# Strain along [0001] under uniaxial stress required for a chosen volume per atom in Zr2HfN3 (P-3m1)

At what strain along [0001] under uniaxial stress does the volume per atom of Zr2HfN3 (P-3m1) reach 12.020 Å³, within 0.006 Å³? We answer this with PBE calculations in VASP. The settings open to us are limited to 0, +0.75, +1.5 and +2.25 %.

The first run, at +2.25 %, gives 12.094 Å³.
The value so far is too high. Since stretching a crystal usually gives it more volume, the next run uses +1.5 %, which gives 12.056 Å³.
From the last two runs, a linear estimate gives roughly +0.79 %. The run at +0.75 %, the closest available, yields 12.020 Å³.
That meets the tolerance, and the search finishes after three runs.